The exercise asked at which biaxial strain in the (001) plane the volume per atom of RbLaZr2O6 (Amm2) reached 15.15 Å³, within 0.02 Å³. Calculations with PBE in VASP were used to answer it. Runs could be carried out only at 0, +0.8, +1.6 and +2.4 %, so the search was restricted to these settings.

A first run was made at 0 %. It gave 14.68 Å³.

Given a value that was too low, and given that stretching a crystal usually gives it more volume, the search moved to +0.8 %. The calculation returned 14.83 Å³.

From the last two runs, a linear estimate put the target at about +2.51 %. The nearest setting we could use was +2.4 %. It gave 15.14 Å³.

The result was close enough to 15.15 Å³, within the tolerance, and the search stopped here.